# A crystal of specified formation energy from crystals of space group P2_1/m

The 15 crystals of space group P2_1/m are searched for a formation energy of -1.596 eV/atom, within 0.100 eV/atom, by calculating one candidate at a time with SevenNet-0 in SevenNet. Earlier calculations provide the mean nearest-neighbour distance of every candidate, listed below.

| candidate | mean nearest-neighbour distance (Å) |
|---|---|
| CoNi2PtSi4 | 2.326 |
| Si2GeN4 | 1.756 |
| HfSnO4 | 2.060 |
| Li4H3BrO3 | 1.479 |
| SnSO3 | 1.699 |
| CoPt3Si4 | 2.381 |
| NiPdSi2 | 2.359 |
| NiPdSiGe | 2.392 |
| EuZnAlP2 | 2.545 |
| Ni2SiGe | 2.330 |
| TaWMo2N2 | 2.162 |
| ZrHfO4 | 2.075 |
| Ge2SiN4 | 1.787 |
| Si3Ge | 2.385 |
| HfTiCu3 | 2.609 |

For crystals of space group P2_1/m, earlier results link a larger mean nearest-neighbour distance mostly to a higher formation energy. The search uses this to choose candidates.

First candidate: TaWMo2N2, giving -0.501 eV/atom. Too high, hence a smaller mean nearest-neighbour distance. Si2GeN4, at 1.756 Å, gives -0.803 eV/atom. The result is too high, so Li4H3BrO3 follows, with a smaller mean nearest-neighbour distance of 1.479 Å. It yields -1.621 eV/atom. This crystal meets the target -1.596 eV/atom within the tolerance and ends the search after three runs.